**Finding a crystal with a chosen c-axis product of resistivity and mean free path among crystals of space group P4/mmm that contain tin**

This search looks among 9 crystals of space group P4/mmm that contain tin for one whose c-axis product of resistivity and mean free path is 9.0 ×10⁻¹⁶ Ω m² within 0.2 ×10⁻¹⁶ Ω m², calculating candidates one by one with r2SCAN in the unnamed code. Earlier calculations provide the volume per atom for every candidate, as summarised below.

\begin{tabular}{lr}
\hline
candidate & volume per atom (Å³) \\
\hline
InAuSn2 & 23.96 \\
NiAuSn4 & 22.68 \\
CoNiSn2 & 15.30 \\
InCuSn2 & 22.67 \\
CoAuSn4 & 22.15 \\
AgPd2Sn & 16.88 \\
InAg2Sn & 21.06 \\
AgAu2Sn & 19.34 \\
AuPdSn4 & 23.94 \\
\hline
\end{tabular}

For crystals of space group P4/mmm that contain tin, earlier results indicate that the c-axis product of resistivity and mean free path is mostly smaller where the volume per atom is larger, and the search made use of this.

Starting with CoAuSn4, the calculated c-axis product of resistivity and mean free path is 13.8 ×10⁻¹⁶ Ω m². The result is above the target, so InAuSn2, with a larger volume per atom of 23.96 Å³, is calculated next and gives 9.1 ×10⁻¹⁶ Ω m². This is the crystal that was sought, and the search ends here.